Calculations with GPAW at the PBE level were used to find the share of In replaced by Al for which the band gap of In2O3 (Pbcn) lies within 0.200 eV of 3.336 eV. I could run the calculations only at the following settings: 0, 37.5, 62.5, 75 and 100 %.

My first calculation was made at 37.5 % and gave 1.725 eV. The result lay below the target, and with only one run the direction was unclear. A run at 0 % gave 0.764 eV. The change went the wrong way. A run at 62.5 %, in the opposite direction, gave 2.690 eV. A straight line through the last two runs reaches the target at about 83 %. The nearest available setting is 75 %, and it gave 3.321 eV. Since this value lies within the tolerance, no further runs were needed, and the search took four runs in total.